The question here is at which strain along [110] under uniaxial stress the mean nearest-neighbour distance of Al2Ga4Sb3P3 (P-4m2) comes to 2.4758 Å, to within 0.0006 Å. Calculations with SevenNet-0 in SevenNet are used to find it. The settings open to us are limited to -2.4, -1.2, 0, +1.2 and +2.4 %, so only these can be considered.

A first run at 0 % gives a value of 2.4724 Å. We know that stretching a crystal usually moves its atoms apart. With the current value too low, this points to +1.2 % as the next setting, and the run there gives 2.4755 Å. The result is within the tolerance of the target value, so no further runs are needed. In total the search took two runs.